Which share of Ti replaced by Hf gives Y4Ti3SnO14 (R-3m) a lattice parameter a of 7.24 Å, within 0.01 Å? Each run is a PBEsol calculation in GPAW. Calculations can be done at 0, 33.3, 66.7 and 100 % only.

First run at 100 %: 7.36 Å.

The first run used a setting at one end of the available range, and its value came out too high. Only settings on one side remain, so the next run uses 33.3 %. It gives 7.24 Å. That is near enough to 7.24 Å, so the search ends after two runs.